Which of 8 sheets that contain germanium has an ionisation energy of 4.47 eV, within 0.05 eV? We calculate the ionisation energy one candidate at a time with SCAN in VASP 6.6.1. We relax the crystal structures with PBE before these calculations.

Earlier calculations give the band gap for each candidate, as the table lists.

```
candidate  band gap (eV)
Ge4Te3Se            0.90
GeSnBrN             1.01
Ge4TeSe3            1.10
Ge2TeSe             1.04
GeSe                1.32
GeTe                0.89
Ge2BrN              1.21
CdGeCl6             2.90
```

Earlier results for sheets that contain germanium show that those with a larger band gap mostly have a higher ionisation energy, and this guides the choice. The search begins with GeTe. Its ionisation energy is 4.38 eV. To bring the value up, we take Ge4Te3Se, a crystal with a larger band gap of 0.90 eV. The result is 4.42 eV. This is the crystal in question, and the search ends after two runs.